Using PBEsol in VASP 6.6.1, we look for the strain along [001] under uniaxial stress that gives Ca3SbN (Pm-3m) a transverse strain of 0.251 %, within 0.030 %. We are restricted to the settings -1.6, -0.8, +0.8 and +1.6 %, since these are the only ones for which calculations can be run.

At -0.8 %, the starting point, the result is 0.131 %. It helps here to recall that a crystal that is stretched in one direction usually shrinks across it. The value obtained so far is too low, so the next run uses -1.6 %, on the side this indicates, and yields 0.267 %. So -1.6 % is the setting we sought: it gives 0.267 %, close enough to 0.251 %.